For PbSe (rock salt), the bulk modulus is to be brought to 55.6 GPa, within 0.8 GPa, by varying the share of Pb replaced by Cd. Calculations with PET-OMAD-S in UPET 0.3.1 supply the values. Runs can be performed at 0, 25, 50 and 75 % and at no other settings.

Starting at 75 %, the calculation returns 63.9 GPa. A value too high at the extreme setting leaves settings on one side only. Of these, 25 % comes next. Its result is 50.9 GPa. By a linear estimate from the two most recent runs, the target lies at about 43 %. At 50 %, the nearest available setting, the result is 55.9 GPa. The search ends here, after three runs. The result is within the tolerance.

Below, the same runs appear in tabular form, earliest first.

| share replaced (%) | bulk modulus (GPa) |
|---|---|
| 75 | 63.9 |
| 25 | 50.9 |
| 50 | 55.9 |